This brief records a search for the pressure that brings the elastic constant C11 of PbSe (rock salt) to 159.5 GPa, to within 4.0 GPa, using PBEsol as implemented in Quantum ESPRESSO. Only the settings 0, 2, 4, 6 and 8 GPa are accessible to the calculations.

The run at 0 GPa returns 139.1 GPa.
An extreme setting was used for the first run, and the resulting value fell short of the target. The remaining settings all lie on one side of it. Of these, 2 GPa came next and gave 161.6 GPa.
This meets the target within the tolerance. The search concludes after two runs.